**A hunt through crystals of space group P4/mmm for a target bulk modulus**

We are looking for a crystal with a bulk modulus of 59 GPa, within 9 GPa, among 13 crystals of space group P4/mmm. The bulk modulus of each candidate is calculated with SevenNet-l3i5 in SevenNet 0.13.0, one by one.

Earlier calculations already give the mean nearest-neighbour distance of each candidate, as listed below.

\begin{tabular}{lr}
\hline
candidate & mean nearest-neighbour distance (Å) \\
\hline
TiZn2SiO6 & 1.9439 \\
HfVCN & 2.1585 \\
TiRuCN & 2.1350 \\
La2ZnSiO6 & 2.0062 \\
TaPbNO2 & 2.2018 \\
ZnAlW2 & 2.7379 \\
Co2Ni5Pt & 2.4994 \\
Co2RuMo & 2.5989 \\
Ca2ZrPbO6 & 2.2615 \\
FeSi2 & 2.3528 \\
Mg4GeSn & 2.8302 \\
HfCrN2 & 2.1878 \\
SnPb3Te3S & 3.1055 \\
\hline
\end{tabular}

Among crystals of space group P4/mmm, a larger mean nearest-neighbour distance has mostly gone together with a lower bulk modulus in earlier results. That helps decide which candidate to try.

The search begins with Co2RuMo, giving 268 GPa.

The result is above the target, so we turn to a crystal with a larger mean nearest-neighbour distance, namely SnPb3Te3S (3.1055 Å), which gives 39 GPa.

That falls short of the target, which points to a smaller mean nearest-neighbour distance. The choice is Mg4GeSn, with a mean nearest-neighbour distance of 2.8302 Å, and it comes out at 46 GPa.

The result is below the target, so we turn to a crystal with a smaller mean nearest-neighbour distance, namely ZnAlW2 (2.7379 Å), which gives 205 GPa.

The trail ends here without a match. The pattern in the data points to a mean nearest-neighbour distance somewhere between 2.7379 Å and 2.8302 Å, but no candidate that is still untested lies in that range. Of the crystals we did try, Mg4GeSn came nearest, with 46 GPa.